For Hf2TiPb3O9 (P4/mmm), a lattice parameter a of 4.0957 Å is targeted, with a tolerance of 0.0060 Å. The pressure is varied, and each setting is calculated with MACE-MPA-0 in MACE. The search is restricted to 0, 4, 8 and 12 GPa, since runs are possible at these settings alone.

The first run, at 0 GPa, gives 4.1125 Å. The last result was too high. The correction follows from the fact that pressure usually shortens the lattice parameters. The next run was made at 8 GPa. This gave 4.0543 Å. A linear estimate from the last two results points to about 2.3 GPa. The run at 4 GPa, the closest available setting, gives 4.0821 Å. The search ends without a setting that meets the target. The results for the neighbouring settings 0 GPa and 4 GPa enclose the target of 4.0957 Å. Both lie outside the tolerance. The better of the two is 4 GPa, which gives 4.0821 Å. Interpolating linearly between them gives about 2.2 GPa for the target.